### Selection of a crystal with a required change in volume per atom from point defects in crystals that contain gallium

This entry records the search for a crystal, among 10 point defects in crystals that contain gallium, with a change in volume per atom of 0.4 %, within 0.1 %. The change in volume per atom is calculated with PBEsol in GPAW 26.7.0, one candidate at a time.

The following table lists the distance to the site's neighbours of the candidates, taken from previous calculations.

| candidate | crystal structure | defect | mean distance to neighbours (Å) |
|---|---|---|---|
| MgGa2SnAs4 | I-42m | Ge-doped, cell of 32 atoms | 2.511 |
| AlGaIn2As4 | I-4 | Si-doped, cell of 32 atoms | 2.408 |
| GaBAs2 | R3m | Si-doped, cell of 28 atoms | 2.339 |
| LiGaSe2 | I-42d | Ag-doped, cell of 32 atoms | 2.599 |
| Al2Ga3SbAs4 | R3m | Ge-doped, cell of 30 atoms | 2.520 |
| Al4GaSb5 | Imm2 | 20% Te | 2.730 |
| AlGa3Sb4 | R3m | Pb-doped, cell of 32 atoms | 2.887 |
| Ga4SbAs3 | P-43m | 8.33% S | 2.499 |
| AlGa4P5 | R3m | As-doped, cell of 30 atoms | 2.438 |
| AlGa5As6 | P3m1 | Zn-doped, cell of 48 atoms | 2.424 |

In earlier results for point defects in crystals that contain gallium, those with a larger distance to the site's neighbours have, for the most part, a larger change in volume per atom. The selection of candidates takes this into account. Si-doped GaBAs2 is taken as the starting candidate, and its change in volume per atom is found to be -1.0 %. With the value too low, Ag-doped LiGaSe2 is chosen next for its larger distance to the site's neighbours of 2.599 Å. The calculation returns 0.6 %. Linear estimation from the two latest results points to a distance to the site's neighbours near 2.567 Å. The remaining candidate closest to this is Ge-doped Al2Ga3SbAs4 (2.520 Å), for which the result is 0.7 %. With Ge-doped Al2Ga3SbAs4, the value departs from the target rather than approaching it, so the distance to the site's neighbours cannot be the sole guide. The search is continued. With the value too high, As-doped AlGa4P5 is chosen next for its smaller distance to the site's neighbours of 2.438 Å. The calculation returns 0.8 %. Contrary to expectation, As-doped AlGa4P5 gives a value further from the target. The distance to the site's neighbours is evidently not the only factor, and the search proceeds. With the value too high, Si-doped AlGaIn2As4 is chosen next for its smaller distance to the site's neighbours of 2.408 Å. The calculation returns 0.4 %. This lies within the tolerance around the target of 0.4 %, so this crystal is the one sought. The search required five runs.